**Solution: a crystal among crystals of space group Amm2 that contain platinum with a set maximum zone-centre phonon frequency without LO shift**

Among 8 crystals of space group Amm2 that contain platinum, we look for one with a maximum zone-centre phonon frequency without LO shift within 8 cm⁻¹ of 380 cm⁻¹. Calculations with PET-OMAD-S in UPET are run for one candidate at a time. The following table gives the known mean atomic mass for each candidate.

```
candidate   mean atomic mass (u)
BaHfPt2                    176.5
PdPtSi                     109.9
SrHfPt2                    164.1
Cu3AgPt2                   114.8
Zn3AlPt3Sn                 115.9
Sr2Mg5Pt5                  106.0
Zn3GaPt3Sn                 121.2
CaHfPt2                    152.2
```

The choice is guided by earlier results for crystals of space group Amm2 that contain platinum, in which a higher mean atomic mass mostly comes with a lower maximum zone-centre phonon frequency without LO shift.

The first candidate is Cu3AgPt2, with a maximum zone-centre phonon frequency without LO shift of 213 cm⁻¹. The value falls short of the target, which points to a crystal with a lower mean atomic mass. Sr2Mg5Pt5 has 106.0 u, and its calculation gives 382 cm⁻¹. This is the crystal we were looking for, so the search ends here.